**Searching crystals that contain zinc for a target band gap**

Which of 13 crystals that contain zinc has a band gap of 1.517 eV, within 0.100 eV? We calculate the band gap one candidate at a time with HSE06 in VASP 6.6.1. We took structures that had already been relaxed with PBEsol.

For every candidate, the mean atomic mass is already known and listed here.

| candidate | structure | mean atomic mass (u) |
|---|---|---|
| Zn4Te2SeS | C2 | 78 |
| Mg2ZnO3 | P-3m1 | 27 |
| ZnHgS2 | P3m1 | 83 |
| ZnCdGe2O6 | R3 | 42 |
| ZnCdCu4Sn2S8 | P-42m | 58 |
| ZnSiN2 | Pna2_1 | 30 |
| Mg5ZnSeS5 | P2 | 36 |
| MgZn3O4 | Amm2 | 36 |
| CaMgZn2Sn2Se8 | C2 | 76 |
| Zn2CdHgTe4 | Cm | 119 |
| MgZnHgS3 | P3m1 | 64 |
| ZnCdF4 | Cmmm | 42 |
| Mg3ZnSn2O8 | R-3m | 36 |

Earlier results give us a hint for crystals that contain zinc. Those whose mean atomic mass is higher mostly have a band gap that is smaller, so we pick candidates with that in mind.

1. We start with ZnCdF4, whose band gap comes out as 5.263 eV.
2. Since the result is above the target, we pick a crystal with a higher mean atomic mass, namely ZnHgS2 (83 u). It gives 1.516 eV.

This crystal is the one we were looking for, and the search stops here.